**Finding a target effective electron mass among crystals of four elements**

This search goes through 11 crystals of four elements until one reaches an effective electron mass of 0.443 mₑ within 0.030 mₑ. Calculations use LDA in SIESTA 5.4.2, one candidate at a time. Before these calculations, all structures had been relaxed with rVV10.

Known values of minimum direct gap from earlier calculations are collected here for all candidates.

```
candidate   structure  minimum direct gap (eV)
NbSn2BiO6        Pmm2                    1.687
Sr2NbBiO6        Pmm2                    2.049
GeBiSbTe4        R-3m                    0.397
AlGaBN3         P-3m1                    1.802
GeSnSb4S8        R-3m                    0.357
ScGe2SbTe5       P3m1                    0.442
ScBiSb2Te6         Cm                    0.574
ZnGeSn2O4      P4/nmm                    0.831
GeSb2Te2S2        R3m                    0.653
GeBi2Sb2S7       P3m1                    0.422
NbPb2BiO6        Pmm2                    1.588
```

Among crystals of four elements, a larger minimum direct gap has mostly gone with a larger effective electron mass in earlier results. The search uses this to pick candidates. We start with NbSn2BiO6. Its effective electron mass comes out as 0.563 mₑ. The result is above the target. We move to a smaller minimum direct gap and try NbPb2BiO6 (1.588 eV), which gives 0.502 mₑ. Since the value is too high, we choose ZnGeSn2O4, whose minimum direct gap is smaller at 0.831 eV. The result is 0.427 mₑ. This is the crystal the search was looking for.